Using the strain along [11-20] under uniaxial stress to bring the volume per atom of AlGa5As2P4 (P3m1) to a chosen value

What we set out to find was the strain along [11-20] under uniaxial stress that brought the volume per atom of AlGa5As2P4 (P3m1) to 21.78 Å³ within 0.02 Å³, using PBEsol calculations in GPAW 26.7.0. Only the settings -1.6, -0.8, 0, +0.8 and +1.6 % are admissible for the calculations.

The first run, at 0 %, gave 21.60 Å³. Since stretching a crystal usually gives it more volume, and our value was too low, we went to +0.8 % next. It came out at 21.70 Å³.

Joining the last two results with a straight line pointed to about +1.44 % for the target. The run at +1.6 %, the nearest available setting, gave 21.79 Å³. That landed within the tolerance, which ended the search.

All of the runs from above are collected in the table below, first to last.

```
strain (%),volume per atom (Å³)
0,21.60
0.8,21.70
1.6,21.79
```